The target is a substitution energy of 4.007 eV with a tolerance of 0.200 eV, among 15 gallium-doped crystals. Calculations use PBE in VASP 6.6.1, one candidate at a time. The distance to the site's neighbours of every candidate is known from earlier calculations and listed below.

| candidate | crystal structure | defect | mean distance to neighbours (Å) |
|---|---|---|---|
| ScNbSi2O8 | I-4m2 | Ga-doped, cell of 36 atoms | 1.8149 |
| CdSO4 | Pmn2_1 | Ga-doped, cell of 24 atoms | 2.2880 |
| Li2ZnSnS4 | I-4 | Ga-doped, cell of 32 atoms | 2.3093 |
| MoSi2 | I4/mmm | Ga-doped, cell of 27 atoms | 2.6596 |
| CaMnSi | P4/nmm | Ga-doped, cell of 24 atoms | 2.5068 |
| TiTaSi4 | Amm2 | Ga-doped, cell of 30 atoms | 2.6411 |
| Ti2SnC | P6_3/mmc | Ga-doped, cell of 32 atoms | 3.0455 |
| Si3Sn | P3m1 | Ga-doped, cell of 36 atoms | 2.4123 |
| Si2N2O | Cmc2_1 | Ga-doped, cell of 30 atoms | 1.8839 |
| Al2O3 | R3m | Ga-doped, cell of 35 atoms | 1.9035 |
| Al4CuPt | I422 | Ga-doped, cell of 24 atoms | 3.0090 |
| Mo3Si | Fm-3m | Ga-doped, cell of 32 atoms | 2.7168 |
| SiGe2Sn3N8 | Imm2 | Ga-doped, cell of 28 atoms | 2.1335 |
| Al2CdTe4 | I4_1/amd | Ga-doped, cell of 28 atoms | 2.7656 |
| InSb | wurtzite | Ga-doped, cell of 36 atoms | 2.7351 |

In earlier results on gallium-doped crystals, the substitution energy was mostly lower for those with a larger distance to the site's neighbours. This trend guides the choice.

We begin with Ga-doped Al2CdTe4. Its substitution energy comes out as 0.593 eV.

The last result is below the target, so Ga-doped Al2O3 follows, whose distance to the site's neighbours of 1.9035 Å is smaller. It yields 3.324 eV.

The value is too low. Moving to a smaller distance to the site's neighbours, we take Ga-doped ScNbSi2O8, whose distance to the site's neighbours is 1.8149 Å, and obtain 5.355 eV.

A linear estimate from the last two results places the target near a distance to the site's neighbours of 1.8737 Å. The closest candidate left is Ga-doped Si2N2O, at 1.8839 Å, which yields 4.087 eV.

This is the crystal the search was looking for. It took four runs.